Search among crystals of space group P6_3/mmc for a specified density

The aim of this search is to identify, among 12 crystals of space group P6_3/mmc, one whose density equals 18.59 g/cm³ to within 0.60 g/cm³. Each candidate was calculated individually with VASP at the PBE level. Known values of mean atomic mass for the candidates are collected in the table below.

\begin{tabular}{lr}
\hline
candidate & mean atomic mass (u) \\
\hline
Au & 197.0 \\
Sc3Al & 40.5 \\
BaZrSe3 & 93.1 \\
GaPbO2 & 77.2 \\
GaIr3 & 161.6 \\
CaZn2 & 56.9 \\
BeInAs & 66.3 \\
BaZrTe3 & 122.3 \\
Zr2AlC & 55.4 \\
Ta3Al3C5 & 62.2 \\
BaZrS3 & 64.9 \\
KZnP & 45.2 \\
\hline
\end{tabular}

Earlier results for crystals of space group P6_3/mmc show that those with a higher mean atomic mass mostly have a higher density, and this trend was used to guide the choice of candidates.

The calculation for BaZrS3, the first candidate, gives 4.15 g/cm³. The result is under the target, so we moved to Au, a crystal with a higher mean atomic mass (197.0 u). Its value is 18.22 g/cm³. This is the crystal sought, identified after two runs.